We determine, through calculations with SevenNet-l3i5 in SevenNet, the pressure at which the mean nearest-neighbour distance of GeN2 (Pa-3) equals 1.5999 Å within 0.0010 Å. Only the settings 0, 5, 10, 15 and 20 GPa were available for the calculations, and any answer must be drawn from them.

We begin at 0 GPa, which yields 1.6180 Å. The value so far was too high. Because pressure usually brings the atoms closer together, the next run used 10 GPa, which gave 1.6053 Å.

The straight line through the two latest points crosses the target at about 14.3 GPa, and the nearest available setting, 15 GPa, yields 1.5999 Å. This meets the target of 1.5999 Å within the tolerance, and the search stops.